# Which of the crystals of four elements had the effective electron mass we wanted

Among 10 crystals of four elements, we looked for a crystal whose effective electron mass came to 0.424 mₑ, to within 0.010 mₑ, running LAK in VASP for one candidate at a time. We did not relax the structures in these runs. That had been done beforehand with PBEsol. From earlier calculations we already had the minimum direct gap of each candidate, listed below.

\begin{tabular}{lr}
\hline
candidate & minimum direct gap (eV) \\
\hline
Y2AlInN4 (R3m) & 2.003 \\
AlIn2AsP2 (P3m1) & 1.621 \\
NaInICl (P4/mmm) & 1.168 \\
K2Ge2I3Br3 (Cm) & 0.586 \\
Mg2ZnCdO4 (P4/mmm) & 3.271 \\
Ca2ZrSnO6 (Amm2) & 4.060 \\
Zn4HgSe2S3 (R3m) & 1.672 \\
BaSr2Hf3O9 (P-3m1) & 4.767 \\
ScGa2InO6 (P-3m1) & 3.226 \\
RbHSO4 (P2\_1/c) & 6.138 \\
\hline
\end{tabular}

For crystals of four elements, earlier results suggested that when the minimum direct gap was larger, the effective electron mass was mostly larger too. That steered the choice.

First up was BaSr2Hf3O9. Its effective electron mass was 0.492 mₑ. To bring the value down, the next pick had a smaller minimum direct gap. It was Mg2ZnCdO4, whose minimum direct gap was 3.271 eV, and the result was 0.253 mₑ. From the last two results, a straight line gave about 4.341 eV as the minimum direct gap to aim for. Among the remaining crystals Ca2ZrSnO6 was closest, at 4.060 eV, and it gave 0.430 mₑ. That result met the target, and we were done after three runs.